This study addressed the share of N replaced by As required for a lattice parameter a of 3.9365 Å in BN (zinc blende), within 0.0600 Å. The lattice parameter a was calculated with PBEsol0 using VASP. Only the settings 0, 25, 50, 75 and 100 % were available for the calculations.

The starting point was 100 %, with a result of 4.7451 Å. With the first result too high at an end of the available range, all remaining candidates lay on a single side. 75 % was tried next and gave 4.4751 Å.

Drawing a straight line through the last two points gave an estimate of about 25 %. The nearest available setting was 25 %, which gave 3.9225 Å. With this value within the tolerance, the search ended.

The runs were performed in the sequence given in the following table.

```json
[
  {"share replaced (%)": 100, "a (Å)": 4.7451},
  {"share replaced (%)": 75, "a (Å)": 4.4751},
  {"share replaced (%)": 25, "a (Å)": 3.9225}
]
```